Among 8 crystals of space group Cmm2 that contain tungsten, we look for a bulk modulus of 267 GPa, allowing 3 GPa. Candidates are calculated one after another with MACE-MPA-0 in MACE. For each candidate, the formation energy is already known from earlier calculations:

| candidate | formation energy (eV/atom) |
|---|---|
| Ta2ReW3 | −0.039 |
| Ta2NbW3 | −0.023 |
| TaW2Mo3 | −0.044 |
| NbW2MoC4 | −0.122 |
| TaWMo2 | −0.073 |
| FeCo2Ni2W3 | 0.049 |
| Fe3Co2Ni2W | 0.025 |
| Zr2V3W4Mo | 0.061 |

In earlier results for crystals of space group Cmm2 that contain tungsten, candidates with a higher formation energy were mostly those with a lower bulk modulus. This informs which one we try next. The first candidate is Zr2V3W4Mo, with a bulk modulus of 246 GPa. Since the value falls short, we try FeCo2Ni2W3, whose formation energy is lower at 0.049 eV/atom. It gives 249 GPa. By a linear estimate the target lies at a formation energy of about −0.023 eV/atom. Ta2NbW3 (−0.023 eV/atom) is the nearest candidate left and gives 266 GPa. The search ends here, since this crystal is the one that matches 267 GPa.